The task: find, among 8 crystals that contain manganese, one with a mean nearest-neighbour distance of 2.5104 Å, to within 0.0200 Å. Each candidate is calculated separately with PBEsol in GPAW. We already have the mean atomic mass for all candidates. They are listed here.

```
candidate   structure  mean atomic mass (u)
MnFe4Co3           Pm                    57
MgMnO2           R-3m                    28
MnAl2FeSn2      P-4m2                    67
MnP4           I4/mmm                    36
TiMnS4         P2_1/c                    39
NbMnSi          P-62m                    59
MnMo             R-3m                    75
MnAgPtGe        F-43m                   108
```

Earlier results for crystals that contain manganese give a useful rule. A higher mean atomic mass mostly comes with a larger mean nearest-neighbour distance. So the mean atomic mass guides the choice.

For MnMo, the first candidate, the mean nearest-neighbour distance is 2.6277 Å. The result is above the target. Next: a crystal with a lower mean atomic mass, namely NbMnSi (59 u). Result: 2.4394 Å. A straight line through the last two results puts the target at a mean atomic mass of about 65 u. Of the remaining candidates, MnAl2FeSn2 comes nearest (67 u). It gives 2.5759 Å. Result: no match. By the search rule and the data so far, the mean atomic mass should lie between 59 u and 67 u. The remaining candidates all fall outside this range. Closest result: MnAl2FeSn2, with 2.5759 Å.